Setting the strain normal to the plane of Cs6ZnSnS6 (Cm) through the choice of biaxial strain in the (100) plane

At which biaxial strain in the (100) plane does the strain normal to the plane of Cs6ZnSnS6 (Cm) come to 2.06 %, within 0.20 %? This is determined with PBEsol in VASP 6.6.1. Computations were restricted to -2.4, -1.2, +1.2 and +2.4 %.

The calculation at +2.4 % comes first and gives -1.94 %.
The current value is too low, and a crystal that is stretched in a plane usually gets thinner across it. Accordingly, +1.2 % is tried next and yields -0.98 %.
From a straight line through the last two results, the target lies at about -2.6 %. We run at -2.4 %, the nearest setting available, and obtain 1.99 %.
This lies within tolerance, so the search stops after three runs.